Target: a minimum direct gap of 5.087 eV for ZrHfSi2O8 (I-4m2), within 0.010 eV, to be reached by adjusting the biaxial strain in the (110) plane. Runs use PBEsol in VASP. Possible settings: -4.5, -3, -1.5 and 0 % only.

Starting at −1.5 %: 5.162 eV. The result lies above the target, so a second run at 0 % is needed to find the direction. It gives 5.166 eV. That step went the wrong way. The next run, at −3 % on the other side, gives 5.082 eV. Close enough to 5.087 eV, and the search stops here.